**Finding a crystal with a given effective electron mass among crystals of space group C2**

We look for a crystal among 11 crystals of space group C2 whose effective electron mass is 0.37 mₑ, to within 0.06 mₑ. Candidates are calculated one by one with PBEsol in CP2K 2026.2.

Earlier calculations give the minimum direct gap for every candidate, as shown in the following table.

```
candidate     minimum direct gap (eV)
ZnCu2SiSe2S2                      0.6
K4TiCO6                           3.7
Li2ZnSiSe2S2                      2.2
GeC3O8                            3.8
TiGeO4                            4.1
Si3SnO8                           3.5
ScInSi2O7                         3.4
Al4N3F3                           3.1
ZnAg2SiSe2S2                      0.7
ZnAu2SiSe2S2                      0.7
Li2TaNbO6                         3.8
```

Earlier results for crystals of space group C2 show that those with a larger minimum direct gap mostly have a larger effective electron mass. This guides the choice of the next candidate.

1. For the first candidate, TiGeO4, the effective electron mass comes out as 2.83 mₑ.
2. The result lies above the target, so the search moves to a smaller minimum direct gap. ZnAg2SiSe2S2, at 0.7 eV, gives 0.13 mₑ.
3. Since the value falls short of the target, Li2ZnSiSe2S2 was taken next because of its larger minimum direct gap of 2.2 eV. The result is 0.22 mₑ.
4. Too low. Moving to a larger minimum direct gap, the search takes Al4N3F3, at 3.1 eV, which returns 0.35 mₑ.

This is the crystal we were looking for, and the search ends here.